Calculations with r2SCAN, performed in the unnamed code, are used to determine the biaxial strain in the plane normal to [001] at which BN (zinc blende) attains a volume per atom of 5.64 Å³, within 0.01 Å³. The admissible settings for a run are limited to -3, -2.5, -2, -1.5 and 0 %.

The search begins at 0 %, where the result is 5.88 Å³.

At this stage the result was too high. It is known that stretching a crystal usually gives it more volume. Accordingly, the search moved to -2 %, where the calculated value was 5.69 Å³.

A linear estimate from the last two runs places the target near -2.53 %. The closest available setting is -2.5 %, which gives 5.65 Å³.

As this is within the tolerance of the target value, no further runs were made. The search required three runs.